Sought is the biaxial strain in the (11-20) plane at which Mg (hcp) has a volume per atom of 21.70 Å³ (within 0.04 Å³). Calculations with PBEsol in VASP 6.6.1 are used for this. Runs can be performed at the following settings only: -3.6, -2.4, -1.2 and 0 %.

A starting run at 0 % yields 22.49 Å³. Because stretching a crystal usually gives it more volume, a value that is too high indicates on which side the next setting should lie. The setting −2.4 % was taken and yielded 21.90 Å³. From a straight line through the last two results, the target is expected near −3.2 %. The run is made at −3.6 % and gives 21.72 Å³. With this, the target of 21.70 Å³ is met within the tolerance, and the search is ended.